Target: a density of 5.765 g/cm³, within 0.100 g/cm³, among 13 crystals of space group R-3. Candidates were calculated one by one with PBE+D3(BJ) in VASP.

The table lists the known mean atomic mass of every candidate.

```
candidate,mean atomic mass (u)
TiBr3,71.89
BiSbI6,136.52
LaI3,129.90
TiPS3,35.00
ScCl3,37.83
SbBr3,90.37
TiPSe3,63.15
AsI3,113.91
MgSiO3,20.08
BiI3,147.42
SrSbSe3,89.26
TiPTe3,92.33
CaSbSe3,79.75
```

Among earlier results for crystals of space group R-3, those with a higher mean atomic mass mostly have a higher density, which guides the choice here. The search starts with SrSbSe3, giving 4.696 g/cm³. The value is too low, so the next candidate, LaI3, has a higher mean atomic mass (129.90 u). It yields 4.676 g/cm³. LaI3 does not follow the rule of thumb: its result lies further from the target, so the mean atomic mass alone is not enough. We continued. Since the value falls short, we chose BiI3, with a higher mean atomic mass of 147.42 u, and obtained 5.806 g/cm³. This meets the target of 5.765 g/cm³, so it is the crystal in question.